Which of these 12 crystals of space group I4_1/amd has a minimum direct gap of 3.5 eV, within 0.2 eV? We calculate the minimum direct gap for one candidate at a time, using r2SCAN in VASP 6.6.1. Earlier calculations give us the mean nearest-neighbour distance of every candidate, listed here:

```
candidate  mean nearest-neighbour distance (Å)
BaWO4                                     1.94
LiLuO2                                    2.20
NaBiTe2                                   3.14
NaBiS2                                    2.82
YAlN2                                     2.04
ScPO4                                     1.64
HfCdN2                                    2.21
ZrSe2                                     2.67
LuInN2                                    2.32
MgZnO2                                    2.10
LiInO2                                    2.17
YSbO4                                     1.95
```

For crystals of space group I4_1/amd, a larger mean nearest-neighbour distance mostly goes with a smaller minimum direct gap, as earlier results show. That helps us decide which candidate to try. We begin with ZrSe2, and the result is 0.6 eV. That is too low, so next we try a crystal with a smaller mean nearest-neighbour distance: YSbO4, whose mean nearest-neighbour distance is 1.95 Å. It gives 3.1 eV. Following a straight line through the two latest results, we want a mean nearest-neighbour distance near 1.83 Å. BaWO4, with 1.94 Å, is the closest one left. It gives 5.0 eV. Here the search comes to an end without a hit. To see why, look at the range: based on what we have computed and the rule behind the search, the mean nearest-neighbour distance should sit between 1.94 Å and 1.95 Å. Every candidate still left lies outside it. Of the crystals we did compute, YSbO4 came closest, with 3.1 eV.